I searched for the shear strain between [001] and [010] at which the band gap of Ga3AlN4 (Cm) is 2.604 eV, give or take 0.007 eV, using LDA in VASP. The setup allows runs at 0, +1.5, +3 and +4.5 %, but not at any other setting.

Starting at +3 %, the calculation gave 2.520 eV.

Too low, but with only one run I couldn't tell which way to move. A second run at 0 % gave 2.608 eV.

This lands close enough to the target of 2.604 eV, and the search ended after two runs.